Among 14 crystals of space group P31m, we look for a mean nearest-neighbour distance of 2.50 Å within 0.03 Å, calculating one candidate after another with PET-OMat-S in UPET 0.3.1.

The mean atomic masses of the candidates, known in advance, are:

| candidate | mean atomic mass (u) |
|---|---|
| AlGa5P6 | 46.79 |
| MgCd3Co2O6 | 47.95 |
| Sc3Al3In5BN12 | 40.37 |
| AlGa2In3Sb6 | 103.45 |
| ScAl3In2N6 | 36.63 |
| ZrRuSb | 104.68 |
| Al2GaIn3Sb3As3 | 88.18 |
| TiSi5C6 | 21.70 |
| AlGa2In3N6 | 49.58 |
| Ta4CN | 124.97 |
| FeCo3Ni3Pd2 | 69.06 |
| AlGa2In3P6 | 58.06 |
| Ga3InSb2N6 | 54.30 |
| AlGa2In3As6 | 80.03 |

Candidates are chosen using a trend seen in earlier results for crystals of space group P31m. Those with a higher mean atomic mass mostly show a larger mean nearest-neighbour distance.

1. The calculation for ScAl3In2N6, the first candidate, yields a mean nearest-neighbour distance of 1.96 Å.
2. Since the value is below the target, we turn to Al2GaIn3Sb3As3, with a higher mean atomic mass of 88.18 u. It returns 2.65 Å.
3. Linear estimate from the last two results: a mean atomic mass of about 76.97 u. The nearest remaining candidate, AlGa2In3As6 at 80.03 u, gives 2.54 Å.
4. A straight line through the last two results puts the target at a mean atomic mass of about 77.07 u. Of the remaining candidates, FeCo3Ni3Pd2 comes nearest (69.06 u), and it gives 2.48 Å.

This crystal falls within the tolerance and is therefore the match. The search took four runs.